This search examines 9 crystals of space group I2_12_12_1 that contain sulfur for a formation energy of −0.682 eV/atom, with a tolerance of 0.010 eV/atom. Each candidate is calculated individually with PBE, using GPAW 26.7.0. Earlier calculations provide the volume per atom for every candidate, as given in the following table.

```
candidate,volume per atom (Å³)
AlAgSeS,23.403
GaAuSeS,23.813
GaCuSeS,21.062
ZnCdSeS,24.597
SiTeS,29.423
GaAgSeS,23.994
SiSeS,25.269
LiGaSeS,22.409
InAgSeS,26.892
```

Earlier results for crystals of space group I2_12_12_1 that contain sulfur show that those with a larger volume per atom mostly have a higher formation energy. This guides the choice of candidates.

Starting with LiGaSeS, one obtains a formation energy of −0.974 eV/atom. As the result falls short of the target, the next candidate should have a larger volume per atom. SiSeS, at 25.269 Å³, is chosen and yields −0.517 eV/atom. Drawing a straight line through the two most recent results, one expects the target at a volume per atom of roughly 24.236 Å³. Among those left, GaAgSeS (23.994 Å³) is nearest, and its result is −0.482 eV/atom. Against the expected tendency, GaAgSeS gives a value further from the target. This shows that the volume per atom alone does not determine the outcome, and the search proceeds. As the result exceeds the target, the next candidate should have a smaller volume per atom. AlAgSeS, at 23.403 Å³, is chosen and yields −0.686 eV/atom. The search among the crystals is therefore complete, with this crystal meeting the target of −0.682 eV/atom.